# Selecting from crystals that contain aluminium a crystal with a chosen formation energy

The task is to find which of 9 crystals that contain aluminium has a formation energy of -0.448 eV/atom, within 0.020 eV/atom. The formation energy is calculated with r2SCAN in VASP, one candidate at a time. Earlier calculations give the mean nearest-neighbour distance of every candidate. These values are collected in the following table.

```
candidate    structure  mean nearest-neighbour distance (Å)
TaAlFe2        Heusler                               2.5402
Al5As4P            R3m                               2.4287
Al3In2SbAs4         Cm                               2.5172
Al2GaN3           P3m1                               1.8966
Ta3AlC4           C2/m                               2.1835
TiNb3Al12        Im-3m                               2.7911
AlIn3As4            Cc                               2.5459
Al2Ga4AsP5          P1                               2.3676
AlN            WC type                               2.0667
```

For crystals that contain aluminium, previous results indicate that the mean nearest-neighbour distance and the formation energy tend to rise together, those with a larger mean nearest-neighbour distance mostly having a higher formation energy. We use this to pick candidates.

1. The search starts with TaAlFe2. Its formation energy is -0.301 eV/atom.
2. The result lies above the target. We therefore turn to a crystal with a smaller mean nearest-neighbour distance, namely Al5As4P (2.4287 Å), and obtain -0.651 eV/atom.
3. Joining the last two results by a straight line, we expect the target at a mean nearest-neighbour distance of about 2.4934 Å. Among those left, Al3In2SbAs4 (2.5172 Å) is nearest and gives -0.454 eV/atom.

Its result lies within the tolerance of the target, so this is the crystal sought, found after three runs.